For MgCd2SnO4 (Amm2), the aim is a minimum direct gap of 0.93 eV, within 0.01 eV. The question is what strain along [010] under uniaxial stress gets there, and r2SCAN+D3(BJ) calculations in VASP 6.6.1 answer it. Runs are possible at -2, -1, 0, +1 and +2 %, and at no other settings.

Starting at 0 %, the calculation gives 0.85 eV. That is too low, and one run does not show which way to go, so a second run is made at +1 %. It gives 0.89 eV.

A straight line through the last two runs reaches the target at about +2.0 %. The nearest available setting is +2 %, which gives 0.93 eV. With that, the target of 0.93 eV is met within the tolerance after three runs.